The aim is the pressure at which KHf2AsO6 (Amm2) has a mean nearest-neighbour distance of 2.028 Å (tolerance 0.001 Å). Runs were done with r2SCAN in VASP. There are no runs outside 0, 3, 6 and 9 GPa, so intermediate settings cannot be checked.

Starting at 3 GPa gives 2.035 Å. Current result: too high. Pressure usually brings the atoms closer together, so the correction points one way, and 9 GPa is the next run. It gives 2.021 Å. A straight-line estimate through the last two runs gives about 6.0 GPa. Running the nearest setting, 6 GPa, yields 2.028 Å. That is within the tolerance of the target, so the search stops here after three runs.